**Looking through crystals of four elements for the right band gap**

Using ABINIT 10.8.3 with PBEsol, I went through 9 crystals of four elements one at a time to find one with a band gap of 0.60 eV, within 0.10 eV.

The table lists the volume per atom of each candidate, known from previous calculations.

```
candidate   structure  volume per atom (Å³)
BaAlGeH          P3m1                 20.76
BaZr2PbO6        Pmm2                 14.55
Li2ZrMoO6          R3                 11.14
GaBPN          Pmn2_1                 11.62
AlGaCu2O4       P-3m1                 10.38
HfZn2GeO6          R3                 10.44
Sc3Zn2GaO8       R-3m                 11.37
InAu2HgSn       P-6m2                 22.82
Rb2KAuO        P4/mmm                 31.15
```

Among crystals of four elements, a larger volume per atom has mostly gone with a smaller band gap in earlier results, so the search uses that as a guide. The first run is for Li2ZrMoO6: 3.15 eV. The result is above the target, so the next candidate should have a larger volume per atom. InAu2HgSn has 22.82 Å³ and comes out at 0.00 eV. The last two results, joined by a straight line, point to a volume per atom of about 20.60 Å³. Among the candidates left, BaAlGeH is nearest, with 20.76 Å³, and gives 0.64 eV. So this crystal is the one, and no further candidates need checking.